### Which biaxial strain in the (001) plane gives KTaO3 (cubic perovskite) the wanted mean nearest-neighbour distance

We search for the biaxial strain in the (001) plane that brings the mean nearest-neighbour distance of KTaO3 (cubic perovskite) to 2.106 Å, with a tolerance of 0.003 Å. Each run uses r2SCAN in VASP. The choice of settings is limited to -3.6, -2.4, -1.2 and 0 %.

At 0 %, the first calculation yields 2.163 Å. The value so far is too high. Since stretching a crystal usually moves its atoms apart, the next run uses −2.4 %. It gives 2.125 Å. The last two runs define a line that meets the target near −3.6 %. Running at −3.6 %, the nearest setting, gives 2.106 Å. The result lies within the tolerance, and the target of 2.106 Å is met after three runs.